Using EDIP in LAMMPS, we search for the strain along [001] under uniaxial stress that gives SiC (zinc blende) a transverse strain of 0.354 %, within 0.060 %. Calculations were possible only at -2.4, -1.2, +1.2 and +2.4 %.

Our first run is at +1.2 %, and it comes out at -0.305 %.

The value so far is too low. Since a crystal that is stretched in one direction usually shrinks across it, the next setting should lie on the side that corrects this, so we try -2.4 %, which gives 0.673 %.

Going by a straight line through the last two runs, the target lies at about -1.2 %. So the next run is at -1.2 %, the nearest possible setting, which gives 0.324 %.

The result is within the tolerance, so the search is complete after three runs in total.